Which of 12 films with (001) faces has an electron affinity of 4.4 eV, within 0.1 eV? We answer this by calculating the electron affinity of one candidate after another with PBEsol in GPAW. Values of band gap for all candidates, known from earlier calculations, are collected in the table below.

```
candidate        crystal structure                     film  band gap (eV)
CsBr(001)                rock salt                   10.8 Å          4.291
TiO2(001)                     Pnma                    9.0 Å          2.638
In2O3(001)                    C2/m                   13.2 Å          0.784
Na3Li2Cl5(001)                   –  14 Å, Li at the surface          4.887
MgGeO3(001)                   C2/m                   18.7 Å          2.579
YWN3(001)                     C2/c                    5.8 Å          1.653
BaTiAg2Se4(001)               I222                    8.4 Å          1.096
Rb2CaH3F(001)                    –   15 Å, F at the surface          2.957
NaBr(001)                rock salt                    5.9 Å          4.376
K2Na3Cl5(001)                    –   14 Å, K at the surface          4.751
Rb2CaH4(001)                I4/mmm                    7.3 Å          2.961
Sr2TiO4(001)                I4/mmm                   18.8 Å          2.011
```

Earlier results for films with (001) faces link a larger band gap to a smaller electron affinity in most cases, and the candidates are chosen accordingly.

CsBr(001) is calculated first and gives an electron affinity of 1.4 eV.

This is below the target, so a crystal with a smaller band gap is next: YWN3(001), with 1.653 eV. It gives 3.7 eV.

A straight line through the two most recent results meets the target at a band gap near 0.850 eV. The nearest remaining candidate, In2O3(001) with 0.784 eV, gives 5.8 eV.

Drawing a straight line through the last two points gives a band gap of about 1.363 eV for the target. BaTiAg2Se4(001), with 1.096 eV, is the nearest of those left and gives 4.4 eV.

This crystal is therefore the one sought, found after four runs.